### Tuning GaAlAs2 (P-4m2) to a wanted transverse strain by varying the strain along [100] under uniaxial stress

The question is at which strain along [100] under uniaxial stress the transverse strain of GaAlAs2 (P-4m2) reaches -0.760 %, within 0.070 %. I answered it with LDA calculations in the unnamed plane-wave code. The settings available are -3, -1.5, +1.5 and +3 %. No other values can be run.

The first run, at +1.5 %, gives -0.373 %. At this point the result is too high. The physics helps here: a crystal that is stretched in one direction usually shrinks across it. So +3 % is the sensible next step, and it returns -0.739 %. The result is within the tolerance around the target, which ends the search after two runs.